Which of 8 crystals that contain cadmium has a minimum direct gap of 1.11 eV, within 0.07 eV? Minimum direct gap is calculated one candidate at a time with HLE17 in VASP 6.6.1. Relaxation of the structures was done earlier, with HSE06. The candidates, with mean atomic mass as already known:

| candidate | structure | mean atomic mass (u) |
|---|---|---|
| AlCdSbSe | R3m | 85.0 |
| CdCu2SiS4 | Pmn2_1 | 49.5 |
| Sr2MgCd3Bi2Sb2 | Cm | 119.8 |
| GaCdSbSe | R3m | 95.7 |
| Mg2ZnCdTe4 | Cm | 92.1 |
| CdGeP2 | I-42d | 61.7 |
| Zn3Cd2Se4S | R3m | 76.9 |
| InCdSbSe | R3m | 107.0 |

In earlier results for crystals that contain cadmium, the minimum direct gap is mostly smaller when the mean atomic mass is higher. This is used to pick candidates.

1. CdCu2SiS4 first: 1.99 eV.
2. This is too high, so a crystal with a higher mean atomic mass is taken next: Zn3Cd2Se4S, whose mean atomic mass is 76.9 u. It gives 1.72 eV.
3. The result is too high, so GaCdSbSe follows, its mean atomic mass higher at 95.7 u. Result 0.43 eV.
4. By a straight line through the last two points, the target lies near 85.8 u in mean atomic mass. AlCdSbSe (85.0 u) is nearest and gives 1.17 eV.

That meets the target. The search ends with this crystal after four runs.